Among 8 crystals that contain zirconium, which one has a mean nearest-neighbour distance of 2.6986 Å to within 0.0200 Å? We calculate the mean nearest-neighbour distance with PET-MAD-S 1.6 in UPET, taking one candidate at a time.

Before the search begins, the mean atomic mass is known for all candidates. The values are listed below.

| candidate | mean atomic mass (u) |
|---|---|
| Zr2Ir (I4/mcm) | 124.89 |
| Zr2CN (R-3m) | 52.12 |
| ZrTaWC3 (P-3m1) | 82.01 |
| ZrMoC (P31m) | 66.39 |
| ZrAs (P6_3/mmc) | 83.07 |
| ZrHfC2 (I4_1/amd) | 73.43 |
| ZrSnSe2S2 (Cm) | 72.00 |
| ZrHfO4 (I-4m2) | 55.62 |

For crystals that contain zirconium, earlier results indicate that the mean nearest-neighbour distance is mostly larger where the mean atomic mass is higher. The choice of candidates follows this trend. Our first calculation is for ZrHfO4, and the result is 2.0680 Å. To raise the value, the next candidate is Zr2Ir, with a higher mean atomic mass, namely 124.89 u. Its result is 2.8078 Å. The result lies above the target, and we therefore turn to a crystal with a lower mean atomic mass: ZrAs, whose mean atomic mass is 83.07 u. It gives 2.7090 Å. This value lies within the tolerance of the target, so this crystal is the one we were looking for.